## Selecting among crystals that contain germanium by effective hole mass

To find which of 17 crystals that contain germanium has an effective hole mass of 0.92 mₑ within 0.08 mₑ, candidates are calculated singly with PBE in Quantum ESPRESSO. Earlier calculations give the minimum direct gap for every candidate, as listed below.

| candidate | minimum direct gap (eV) |
|---|---|
| Ge3SnO8 (Pmmm) | 0.77 |
| Mg2SiGeO6 (R3) | 4.57 |
| GeSnO3 (Amm2) | 2.09 |
| Zn2SiGeN4 (Pc) | 2.47 |
| Si11Ge (P-4m2) | 0.66 |
| Si3Ge7 (R3m) | 0.39 |
| Si3Ge (P3) | 0.66 |
| Zr2Pt2SiGe (R3m) | 1.59 |
| Lu2Ge2O5 (P-3m1) | 1.06 |
| GeSn3O8 (Cmmm) | 0.64 |
| Si4GePbN8 (I-4) | 1.89 |
| TiNiGe (half-Heusler) | 1.38 |
| Hf2GeSnO8 (Immm) | 1.89 |
| SiGe3O8 (Immm) | 1.95 |
| GePb2SeS2 (P3m1) | 0.50 |
| Zr2SiGeO8 (I-4m2) | 4.74 |
| ZrSi2GeO8 (P2/m) | 1.48 |

Among crystals that contain germanium, a larger minimum direct gap has mostly gone with a larger effective hole mass in earlier results. The search uses this to pick the next candidate.

A first calculation for SiGe3O8 yields 1.34 mₑ.

This is too high, so a crystal with a smaller minimum direct gap is next: TiNiGe, at 1.38 eV. It gives 0.87 mₑ.

This is the crystal that was looked for, and the search ends.